We search for the share of S replaced by Te that sets the lattice parameter c of Zn4CdSe2S3 (R3m) to 16.29 Å within 0.06 Å. Each run uses LDA in GPAW 26.7.0. Calculations are available only at 0, 16.7, 50, 83.3 and 100 %.

We begin with 50 %, which gives 16.68 Å. The first value is too high. To learn which way to move, we run at 83.3 %. This gives 17.04 Å. The last two runs define a straight line. This line meets the target at about 14 %. We use 16.7 %, the nearest available setting, and obtain 16.26 Å. The search is complete after three runs, as this result lies within the tolerance.